At what strain along [100] under uniaxial stress does Al5GaAs6 (Cm) get a volume per atom of 23.529 Å³, within 0.020 Å³? Calculations with PBE in GPAW answer that. As for the grid, it covers -2, -1, 0, +1 and +2 % and nothing in between, since no other settings could be run.

First try: +2 %, which gives 23.883 Å³. The value so far is too high. Since stretching a crystal usually gives it more volume, the next setting to try is +1 %, which gave 23.767 Å³. A straight line through the last two runs reaches the target at about -1.1 %. The nearest available setting is -1 %, which gives 23.535 Å³. That is within tolerance of the target, so the search stops here.